Which pressure brings Sb (Pm-3m) to the target Fermi velocity?

We want the pressure that brings the Fermi velocity of Sb (Pm-3m) to 16.219 ×10⁵ m/s, allowing 0.010 ×10⁵ m/s either way. Calculations with PBEsol in GPAW 26.7.0 settle this. We can only run the calculation at 0, 0.5, 1, 1.5 and 2 GPa.

The first run, at 1 GPa, gives 16.296 ×10⁵ m/s. The result is too high, and with just one run the direction is unclear. We therefore try 2 GPa, which gives 16.394 ×10⁵ m/s. From a straight line through the two latest points, the target should lie near 0.21 GPa. At 0 GPa, the nearest available setting, we get 16.186 ×10⁵ m/s. The linear estimate from the last two runs is about 0.32 GPa. The nearest setting we can use is 0.5 GPa, and it gives 16.243 ×10⁵ m/s. Between 0 GPa and 0.5 GPa the result crosses the target of 16.219 ×10⁵ m/s, but there is no setting between them to try, and neither result is within the tolerance. The best we have is 0.5 GPa, at 16.243 ×10⁵ m/s. A linear estimate puts the crossing near 0.29 GPa.